# Targeting a specified volume per atom in PtSi (Pnma) through control of biaxial strain in the (001) plane

The question addressed is which biaxial strain in the (001) plane brings the volume per atom of PtSi (Pnma) to 15.29 Å³, within 0.02 Å³. Answers are obtained from SevenNet-0 calculations carried out in SevenNet 0.13.0. Within this study, a crystal can be evaluated at -1, 0, +1 and +2 % only.

The initial setting is 0 %. This gives 15.43 Å³.

The result up to this point is too high. Given that stretching a crystal usually gives it more volume, the setting -1 % is examined next. It gives 15.30 Å³. This is within the tolerance around the target, and no further runs are needed. The search required two runs in total.